Target for this search: a mean nearest-neighbour distance of 2.57 Å, within 0.01 Å, among 13 crystals of space group Pm that contain sulfur. The candidates are calculated one by one with PET-MAD-S 1.6 in UPET.

The mean atomic mass is already known for every candidate and is listed below.

| candidate | mean atomic mass (u) |
|---|---|
| MgZn3SeS3 | 49 |
| Zn2Hg2Te2SeS | 112 |
| CuAg3Sb4S8 | 71 |
| Zn7HgSe4S4 | 69 |
| MgCd3SeS3 | 67 |
| Al4SeS3 | 35 |
| Zn4TeSeS2 | 67 |
| Ga2Tl2SeS3 | 90 |
| Zn4SeS3 | 55 |
| Zn3Be2Te3SeS | 71 |
| MgHg3SeS3 | 100 |
| Cd4TeSe2S | 96 |
| Mg3ZnSe2S2 | 45 |

Among crystals of space group Pm that contain sulfur, a higher mean atomic mass has in earlier results mostly gone with a larger mean nearest-neighbour distance, and the selection is made accordingly.

For MgHg3SeS3, the first candidate, the calculation gave 2.53 Å.

The value lies below the target. The next calculation was for Zn2Hg2Te2SeS, which has a higher mean atomic mass (112 u), and the result was 2.57 Å.

The result matches the target of 2.57 Å, so this is the crystal that was looked for. The search took two runs.